The question here is at which biaxial strain in its plane the electron affinity of SnP2S6 (single layer) reaches 5.29 eV, within 0.02 eV, and we answer it with PBE calculations in VASP 6.6.1. We're limited here, because the only settings available for a run are 0, +1, +2 and +4 %.

The first run is at +2 %, and it comes out at 5.11 eV. The value falls short, and with only one point we don't know which way to go. A second run at +1 % gives 5.03 eV. Drawing a straight line through the last two points puts the target near +4.2 %, so we go to +4 %, the closest available setting, and get 5.28 eV. This lands close enough to 5.29 eV, so we are done after three runs.